### A chosen Debye temperature sought among crystals that contain cobalt

Sought among 14 crystals that contain cobalt: a Debye temperature of 494 K, within 10 K. Candidates are calculated one at a time with PET-OMat-S in UPET 0.3.1.

Candidates and their known mean atomic mass:

| candidate | mean atomic mass (u) |
|---|---|
| CoNiF4 (Cmmm) | 32.3 |
| Co2RuSi6 (I4/mmm) | 43.0 |
| CoCu2GeTe4 (I-42m) | 96.1 |
| CoNiPd2 (Cmmm) | 82.6 |
| CoCu (Pmm2) | 61.2 |
| Co2IrSn3 (Cmmm) | 111.0 |
| InCo3O6 (R3) | 38.8 |
| CoNi7 (Fm-3m) | 58.7 |
| GdCoAgB2 (I-4m2) | 69.1 |
| Co2NiAg (P4mm) | 71.1 |
| AlCoNiPt (Pmm2) | 84.9 |
| Co2P (antifluorite) | 49.6 |
| CoCu (R-3m) | 61.2 |
| In2CoCu (Heusler) | 88.0 |

In earlier results for crystals that contain cobalt, mean atomic masses and Debye temperatures mostly move in opposite directions: a higher mean atomic mass usually means a lower Debye temperature. This guides the choice.

Candidate 1 is Co2P, with a Debye temperature of 581 K.

Above the target, so a higher mean atomic mass is tried next. GdCoAgB2, at 69.1 u, gives 385 K.

By a straight line through the last two results, the target lies near a mean atomic mass of 58.3 u. CoNi7, at 58.7 u, comes nearest and gives 488 K.

Close enough to 494 K, so this is the crystal sought.